For AlIn2As2P (Cm), the pressure giving a lattice parameter c of 5.738 Å within 0.010 Å is searched for, using PBE as implemented in VASP 6.6.1. The settings considered here are restricted to 0, 2, 4 and 8 GPa.

A first calculation at 0 GPa gives 5.957 Å. It is known that pressure usually shortens the lattice parameters. With the current value too high, the calculation was therefore repeated at 2 GPa, which yielded 5.894 Å. A linear estimate from the last two runs places the target near 7.0 GPa. The closest setting available is 8 GPa, and it yields 5.744 Å. The result is therefore sufficiently close to the target of 5.738 Å, and no further runs were needed.